## Searching crystals with the half-Heusler structure for a wanted Debye temperature

This search goes through 14 crystals with the half-Heusler structure to find a Debye temperature of 211.78 K, within 9.00 K. We calculate the Debye temperature with PET-OMat-S in UPET for one crystal at a time.

Earlier calculations provide the following values of the volume per atom for the candidates.

```
candidate  volume per atom (Å³)
TmNiAs                    18.31
LaNiSb                    24.16
TaNiSi                    15.09
TaFeSb                    17.58
VRuSb                     18.38
TaTlPt                    21.05
HfNiSi                    16.00
LaPtSb                    26.92
ZrCoAs                    16.57
VOsSb                     18.78
VNiSi                     13.64
NiCuSi                    13.34
ThPtSn                    26.38
TaInPt                    20.49
```

Among crystals with the half-Heusler structure, a larger volume per atom mostly goes with a lower Debye temperature, as earlier results show. The search uses this to choose its candidates.

We begin with TaNiSi and obtain 348.87 K. Too high, so we pick a crystal with a larger volume per atom, namely TaTlPt at 21.05 Å³. It yields 226.08 K. A larger volume per atom should bring the value down, so we try LaNiSb (24.16 Å³) and find 263.79 K. The value for LaNiSb moves the wrong way. Clearly the volume per atom is not all that counts. Since the value is too high, we choose ThPtSn, with a larger volume per atom of 26.38 Å³. The calculation gives 215.71 K. ThPtSn reaches 215.71 K, close enough to 211.78 K, and so ends the search after four runs.